This search varies the share of Ge replaced by Si for Ge (diamond). The target is a density of 2.3 g/cm³, give or take 0.1 g/cm³. The calculations use PBE in VASP. Runs are possible only at 0, 37.5, 50, 87.5 and 100 %.

We start at 87.5 %. The result is 2.7 g/cm³.

Too high so far. To find the direction, we try 37.5 %. The result is 4.2 g/cm³.

The last change made things worse. We switch to the other side and try 100 %. There the value is 2.3 g/cm³.

The result lies within the tolerance. No further runs are needed.